Searching among crystals of space group P4/mmm for a chosen mean nearest-neighbour distance

This study searches among 10 crystals of space group P4/mmm for one with a mean nearest-neighbour distance of 2.110 Å, to within 0.040 Å, calculating candidates one by one with r2SCAN in VASP 6.6.1. The following table lists the candidates together with their known mean atomic mass.

| candidate | mean atomic mass (u) |
|---|---|
| KLaSn2O6 | 51.1 |
| CaNiO2 | 32.7 |
| ScAl2GaSb4 | 82.0 |
| Ta2Al5Pt | 86.5 |
| Cs2GaAuI6 | 129.4 |
| Cd4Se3S | 89.8 |
| Na6BiAs | 52.7 |
| GaInSe2 | 85.6 |
| BaNa2IN | 64.8 |
| TiAl | 37.4 |

Previous work on crystals of space group P4/mmm indicates that a higher mean atomic mass usually accompanies a larger mean nearest-neighbour distance. This relation helps decide which candidate to try next.

1. The first calculation, for ScAl2GaSb4, yields a mean nearest-neighbour distance of 2.870 Å.
2. Since the last result is too high, CaNiO2 is chosen next for its lower mean atomic mass of 32.7 u. The calculation gives 2.030 Å.
3. Joining the last two results with a straight line points to a mean atomic mass of about 37.4 u. Among those still untried, TiAl (37.4 u) is nearest, and its result is 2.814 Å.

In total the search used three runs. By the results obtained and the rule that steered the choice of candidates, the crystal being sought should have a mean atomic mass somewhere between 32.7 u and 37.4 u. Since none of the remaining candidates lies in this range, the search ends without finding one. Among the results, CaNiO2 came closest with 2.030 Å.